### Search among crystals with the rock-salt structure for a target maximum atomic spin moment

This search runs through 9 crystals with the rock-salt structure one at a time, calculating the maximum atomic spin moment with PBEsol in PySCF, until one gives 7.14 μB within 0.10 μB.

Each candidate has a density of states near the Fermi level from earlier calculations. These are listed below.

| candidate | DOS within 0.2 eV of the Fermi level (states/eV per atom) |
|---|---|
| TbBi | 3.528 |
| GdAs | 0.128 |
| HoAs | 6.960 |
| SmBi | 1.606 |
| TbS | 1.515 |
| GdN | 0.053 |
| GdP | 0.126 |
| EuSe | 0.230 |
| MnO | 0.463 |

Among crystals with the rock-salt structure, a higher density of states near the Fermi level has mostly gone with a smaller maximum atomic spin moment in earlier results. The search uses this as a guide.

1. The calculation for HoAs comes first and yields 3.88 μB.
2. Below target, so the next candidate is MnO, with a lower density of states near the Fermi level of 0.463 states/eV per atom. It gives 4.55 μB.
3. The result falls short of the target. Next comes GdP, whose density of states near the Fermi level is lower at 0.126 states/eV per atom. Result: 7.06 μB.

The search ends with this crystal.